Search over strain along [001] under uniaxial stress for a target density in Sb3N5 (Cmcm)

At which strain along [001] under uniaxial stress does Sb3N5 (Cmcm) reach a density of 6.33 g/cm³, to within 0.01 g/cm³? This is settled by PET-OMat-S calculations run in UPET. Available settings for the runs: -1.2, 0, +1.2 and +2.4 %, and no others.

A first run is made at 0 % and gives 6.40 g/cm³. With the value too high and the fact that stretching a crystal usually lowers its density, +1.2 % is the next setting to run. It yields 6.36 g/cm³. A straight line through the last two runs reaches the target near +2.1 %. The nearest available setting is +2.4 %, which gives 6.33 g/cm³. Close enough to 6.33 g/cm³. Done after three runs.